At which strain along [100] under uniaxial stress does the mean nearest-neighbour distance of Ta2O5 (Cmmm) come to 1.942 Å, to within 0.001 Å? We answer this question with r2SCAN calculations in VASP 6.6.1. The search is restricted to the settings at which runs can be performed, namely -0.8, 0, +0.8 and +1.6 %.

We begin at 0 %, which yields 1.936 Å.

As the value found so far is too low and stretching a crystal usually moves its atoms apart, the search continues with +0.8 %. The result at this setting is 1.939 Å.

From a linear estimate based on the last two runs, the target should be reached at about +1.60 %. The run at +1.6 %, the nearest possible setting, gives 1.942 Å.

The result is within the tolerance, so the target of 1.942 Å is met and no further runs are needed.